**Selection from single layers by effective electron mass**

Among 12 single layers, an effective electron mass of 0.49 mₑ (tolerance 0.03 mₑ) is sought. Each candidate is calculated in turn with PBE+D3(BJ) using the unnamed plane-wave code. Earlier calculations give the minimum direct gap of each candidate:

| candidate | minimum direct gap (eV) |
|---|---|
| InSe | 1.70 |
| Bi3SbTe5Se | 1.15 |
| ZnCd3Se4 | 2.05 |
| SrIF | 4.67 |
| SiS2 | 3.46 |
| Ga3In3TeSe5 | 1.78 |
| Sb4Se3S3 | 0.83 |
| Ga2TeSe | 1.25 |
| In2Se3 | 1.33 |
| AlCl3 | 5.53 |
| HfPt2S6 | 1.40 |
| InBiSe3 | 1.51 |

Earlier results for single layers show that those with a larger minimum direct gap mostly have a larger effective electron mass. This guides the choice.

1. For Ga3In3TeSe5, the first candidate, the effective electron mass comes out as 0.18 mₑ.
2. The result falls short of the target. Next is a crystal with a larger minimum direct gap, SiS2 (3.46 eV), which gives 0.49 mₑ.

It matches the target of 0.49 mₑ. Search complete after two runs.